The question addressed is which of 14 crystals with the Heusler structure that contain silver has a bulk modulus of 113.6 GPa, within 3.0 GPa. The bulk modulus is calculated one candidate at a time with MACE-MPA-0 in MACE. The mean nearest-neighbour distance of each candidate, as known from earlier calculations, is listed in the following table.

<table>
<tr><th>candidate</th><th>mean nearest-neighbour distance (Å)</th></tr>
<tr><td>LiAg2Sn</td><td>2.8800</td></tr>
<tr><td>TaAgRu2</td><td>2.7317</td></tr>
<tr><td>LiGa2Ag</td><td>2.7970</td></tr>
<tr><td>Sc2AgAu</td><td>2.9646</td></tr>
<tr><td>AgAuPb2</td><td>3.1733</td></tr>
<tr><td>TmInAg2</td><td>3.0089</td></tr>
<tr><td>Ni2AgSn</td><td>2.6750</td></tr>
<tr><td>MgCdAg2</td><td>2.9054</td></tr>
<tr><td>ZrCu2Ag</td><td>2.7541</td></tr>
<tr><td>Mg2AgAu</td><td>2.8650</td></tr>
<tr><td>LiMg2Ag</td><td>2.8888</td></tr>
<tr><td>AlCu2Ag</td><td>2.6374</td></tr>
<tr><td>AgPd2Sn</td><td>2.8201</td></tr>
<tr><td>Zn2AgAu</td><td>2.7533</td></tr>
</table>

The selection is guided by a trend seen in earlier results for crystals with the Heusler structure that contain silver: where the mean nearest-neighbour distance is larger, the bulk modulus is mostly lower. A first calculation was made for AgPd2Sn, giving 108.4 GPa. Since the result was too low, LiGa2Ag was chosen next for its smaller mean nearest-neighbour distance of 2.7970 Å. A value of 53.3 GPa was obtained. The result for LiGa2Ag moved away from the target, against the rule of thumb, so the mean nearest-neighbour distance is evidently not all that counts. The search was continued. Since the result was too low, AlCu2Ag was chosen next for its smaller mean nearest-neighbour distance of 2.6374 Å. A value of 115.4 GPa was obtained. Since this crystal meets the target, it is taken as the result of the search, which required three runs.